We want the pressure at which Cd3HgTe4 (P-43m) has a lattice parameter a of 6.1503 Å. A tolerance of 0.0200 Å is allowed. The runs use Stillinger-Weber in LAMMPS 22 Jul 2025. The setting is limited to a fixed set. It can take 0, 2, 4 and 8 GPa, and nothing in between.

First run: 2 GPa. Result: 6.3794 Å. The value so far is too high. Since pressure usually shortens the lattice parameters, the next setting is 8 GPa. It gives 6.1517 Å. This meets the target of 6.1503 Å. The search took two runs.